### Screening crystals that contain indium for a prescribed density of states near the Fermi level

To identify which of 16 crystals that contain indium has a density of states near the Fermi level of 0.20 states/eV per atom within 0.03 states/eV per atom, we compute the density of states near the Fermi level of individual candidates sequentially with PBE in CP2K 2026.2.

The mean nearest-neighbour distance of each candidate, known from earlier calculations, is listed below.

```
candidate   structure  mean nearest-neighbour distance (Å)
InCu6Sn        P4/mmm                                 2.75
InBAs2            R3m                                 2.25
AlIn           P4/mmm                                 3.08
In3AsPN          P3m1                                 2.42
CuInS2           C2/m                                 2.53
In2CO            R-3m                                 2.39
KHf2InSe6        Amm2                                 2.71
V3InN4          Pm-3m                                 2.17
Al5In2         I4/mmm                                 2.91
In3Ag3BiSb         Pm                                 2.89
In3Au7             C2                                 2.90
GaInSbN          P3m1                                 2.22
Ca2InAg          Amm2                                 3.12
AlInSbN           R3m                                 2.18
InSb2P3         P-6m2                                 2.70
LiIn2Ge       Heusler                                 3.09
```

Among crystals that contain indium, previous calculations indicate that a larger mean nearest-neighbour distance generally accompanies a higher density of states near the Fermi level, and the selection is made accordingly.

The initial candidate, KHf2InSe6, returns a density of states near the Fermi level of 0.31 states/eV per atom. With the result too high, CuInS2 is selected for its smaller mean nearest-neighbour distance (2.53 Å). Its calculated value is 0.30 states/eV per atom. The result being too high, the search proceeds to In2CO, whose mean nearest-neighbour distance of 2.39 Å is smaller. It returns 0.20 states/eV per atom. Its result meets the target of 0.20 states/eV per atom, so this is the crystal that was looked for.